This section determines the pressure required for Zr3NbO8 (I4/mmm) to reach a lattice parameter c of 10.0109 Å within 0.0040 Å. All runs were performed in UPET at the PET-OMAD-S level. Runs can be carried out at 0, 1.5, 3, 4.5 and 6 GPa and at no other settings.

Starting at 0 GPa gave 10.0702 Å.

As the result is too high and pressure usually shortens the lattice parameters, the search was moved accordingly. With 3 GPa, 10.0305 Å was obtained.

A linear estimate from the last two results places the target near 4.5 GPa. The closest available setting is 4.5 GPa, which gave 10.0110 Å.

With this result inside the tolerance, the search was concluded after three runs.